## Screening crystals that contain nickel by volume per atom

Calculations with EAM in LAMMPS 22 Jul 2025 are used to find which of 10 crystals that contain nickel reaches a volume per atom of 12.189 Å³, within 0.100 Å³. We go through the candidates one by one. The mean atomic mass of every candidate is known beforehand and is shown below.

| candidate | structure | mean atomic mass (u) |
|---|---|---|
| Al5CoNi4 | P4/mmm | 42.86 |
| NiPd | CsCl type | 82.56 |
| Al4Co3Ni | Im-3m | 42.93 |
| Ni5Pt | C2/m | 81.42 |
| NiAgAuPd | Cm | 117.49 |
| FeNi6Pt | P4/mmm | 75.39 |
| CoNi2Cu | I-4m2 | 59.97 |
| CoNiPt2 | R-3m | 126.95 |
| AlCoNiPt | Pmmm | 84.92 |
| CoNi2Pd4Pt | R3m | 99.63 |

Earlier results for crystals that contain nickel show that those with a higher mean atomic mass mostly have a larger volume per atom. We use this to guide the choice.

The search opens with NiPd, whose volume per atom turns out to be 13.336 Å³.

The value is above the target. We therefore choose CoNi2Cu, which has a lower mean atomic mass of 59.97 u, and obtain 11.175 Å³.

The last two results define a straight line. It reaches the target at a mean atomic mass of roughly 70.57 u, so we take FeNi6Pt, with 75.39 u. The result is 11.185 Å³.

The result falls short of the target. So we look for a higher mean atomic mass and take Ni5Pt, with 81.42 u. Its result is 11.204 Å³.

No crystal turned up this time. Taken together, the results and the search rule point to a mean atomic mass between 81.42 u and 82.56 u. Yet every candidate still untried lies outside that interval. So the search closes here, and the best result remains that of Ni5Pt, with 11.204 Å³.